# Selecting from crystals that contain hafnium by density

This search looks through 15 crystals that contain hafnium for a density of 8.7 g/cm³, within 0.3 g/cm³. I ran PBE calculations in VASP for one candidate after another. Below, each candidate is shown with its mean atomic mass, known in advance.

\begin{tabular}{lr}
\hline
candidate & mean atomic mass (u) \\
\hline
ZrHf2SiO8 (Cm) & 50.36 \\
Hf2S (P6\_3/mmc) & 129.68 \\
HfSiGeSnO8 (Pmmm) & 43.83 \\
ZrHfTaO6 (P3m1) & 60.74 \\
HfSi2 (I4/mmm) & 78.22 \\
Hf2Ni3Si4 (Cmce) & 71.71 \\
Zr2HfN2 (P2/m) & 77.79 \\
Zr2Hf3N5 (R-3m) & 78.80 \\
Hf4Ni7Ge6 (Im-3m) & 91.80 \\
Na3HfF8 (Cmcm) & 33.29 \\
HfTiO4 (P-3m1) & 48.39 \\
HfNb2SnO8 (P-4m2) & 50.92 \\
Zr2HfSe6 (I4/mmm) & 92.75 \\
Hf2SiGeO8 (Cm) & 48.81 \\
Hf2InCuO6 (P4/mmm) & 63.13 \\
\hline
\end{tabular}

For crystals that contain hafnium, earlier results show that a higher mean atomic mass mostly goes with a higher density, and I choose the next candidate on that basis.

1. I began with HfSiGeSnO8, whose density I calculated as 6.6 g/cm³.
2. Since the value falls short of the target, I took Hf2InCuO6, whose mean atomic mass is higher at 63.13 u. The result was 7.8 g/cm³.
3. By a linear estimate from the last two results, the target corresponds to a mean atomic mass near 77.60 u. The closest candidate left is Zr2HfN2, at 77.79 u. It gave 9.0 g/cm³.

For Zr2HfN2 I obtained 9.0 g/cm³, which meets the target. In total I needed three runs.